Finding the share of Si replaced by Sn that gives Si5GeN8 (Pm) a chosen effective electron mass

For Si5GeN8 (Pm), the effective electron mass is to reach 0.249 mₑ, within 0.010 mₑ. The share of Si replaced by Sn needed for this is found with r2SCAN calculations in the unnamed plane-wave code. The geometry of each crystal was relaxed beforehand, using PBEsol. Runs are available only at 20, 60, 80 and 100 %.

Starting at 80 %, the value is 0.191 mₑ.

The value is too low. The direction is not yet known. A second run at 100 % gives 0.136 mₑ.

A linear estimate from the last two runs puts the target near 59 %. The closest available setting is 60 %, which gives 0.255 mₑ.

This meets the target of 0.249 mₑ within the tolerance. The search is complete.